# The density of AgAuF4 (I4/mcm) as a function of biaxial strain in the (001) plane

At what biaxial strain in the (001) plane does AgAuF4 (I4/mcm) attain a density of 7.103 g/cm³, to within 0.010 g/cm³? Calculations with r2SCAN in VASP are used to answer this. Within this study, a crystal can be evaluated at -2, -1, 0, +1 and +2 % only.

The search begins at -2 %, where the result is 7.344 g/cm³. So far the value is too high. It is known that stretching a crystal usually lowers its density. The search therefore moves to -1 %, and the result is 7.281 g/cm³. A straight line through the last two results reaches the target at about +1.8 %. The nearest available setting, +2 %, gives 7.101 g/cm³. With this result inside the tolerance, the search is complete after three runs.